This section asks which biaxial strain in the (001) plane gives BaZrO3 (cubic perovskite) a density of 6.527 g/cm³, within 0.030 g/cm³, and answers it with rigid-ion Morse calculations in LAMMPS 22 Jul 2025. Calculations can be done at -3, -1.5, 0, +1.5 and +3 % and at no other setting.

A first calculation at 0 % yields 6.215 g/cm³. It is known that stretching a crystal usually lowers its density. With the current value too low, the search continues at −3 %, which yields 6.509 g/cm³. The result lies close enough to 6.527 g/cm³, so the search stops after two runs.